The biaxial strain in the (001) plane at which the in-plane stress of VGa (Cmcm) reaches -4.05 GPa, within 0.40 GPa, was sought by calculations at the LDA level with SIESTA. For this search, computations are limited to the settings -1.5, -0.75, +0.75 and +1.5 %.

The search was started at +1.5 %. The result was 3.10 GPa. So far the result is too high. It is known that more stretching needs more tensile stress. Accordingly, -0.75 % is chosen as the next setting, and -1.97 GPa is obtained. Drawing a straight line through the last two points yields about -1.67 % for the target. The next run was therefore performed at -1.5 %, giving -4.16 GPa. This lies within the tolerance, and the search is ended.